## Which of the films with (100) faces meets an electron affinity target

One candidate at a time, the electron affinity is calculated with BLYP in SIESTA until one of 8 films with (100) faces gives 4.630 eV within 0.100 eV. Geometries come from an earlier relaxation with PBEsol.

Candidates and their band gap from prior calculations:

\begin{tabular}{lrrr}
\hline
candidate & crystal structure & film & band gap (eV) \\
\hline
TiO2(100) & C2/m & 11.7 Å & 2.802 \\
NbGaO4(100) & I-4m2 & 7.6 Å & 2.928 \\
Na5Br2Cl3(100) & C2/m & 9.1 Å & 4.637 \\
GaCuO2(100) & Pna2\_1 & 8.0 Å & 0.447 \\
KCu3S2(100) & C2/m & 13.2 Å & 0.418 \\
BaCdPF(100) & P4/nmm & 8.6 Å & 1.351 \\
Al3As2P(100) & I-4m2 & 6.0 Å & 0.431 \\
NbCoO4(100) & C2/m & 5.8 Å & 0.240 \\
\hline
\end{tabular}

Earlier results for films with (100) faces show that a larger band gap mostly goes with a smaller electron affinity. This guides the choice of the next candidate. The first candidate, NbGaO4(100), gives 4.024 eV. Being below the target, this result points to a crystal with a smaller band gap. BaCdPF(100), whose band gap is 1.351 eV, gives 1.818 eV. Against the rule of thumb, BaCdPF(100) lands further from the target. The band gap alone does not decide the result. Since the value is below the target, NbCoO4(100) follows, with its smaller band gap of 0.240 eV. It gives 6.480 eV. A straight line through the last two results puts the target at a band gap of about 0.681 eV. Nearest among those left: GaCuO2(100) (0.447 eV), giving 4.654 eV. This crystal meets the target within tolerance, found after four runs. End of search.